The task here is to find the biaxial strain in its plane at which CrGeTe3 (single layer) has a film height of 3.36 Å, allowing 0.01 Å either way. The calculations use PBE in VASP 6.6.1. I can only run the calculation at the following settings: 0, +1.2, +2.4 and +3.6 %.

A run at 0 % comes first, and it yields 3.45 Å. My first run used a setting at the end of the range, and its value came out too high. Only settings on one side remain, so I try +2.4 % next, which gives 3.36 Å. That is close enough to the target of 3.36 Å, and I stop after two runs.